The task is to find the biaxial strain in the (010) plane at which the density of Y2SiGeO7 (Cm) reaches 4.187 g/cm³, within 0.006 g/cm³. Calculations with PBE in VASP 6.6.1 answer it. The search is limited to -1.5, -0.75, 0, +0.75 and +1.5 %. Runs cannot be made at any other setting.

First run: at 0 %, the value is 4.245 g/cm³.

So far the result is too high. Since stretching a crystal usually lowers its density, the search moves to +1.5 %. That run gives 4.187 g/cm³.

That is close enough to 4.187 g/cm³. No further runs are needed.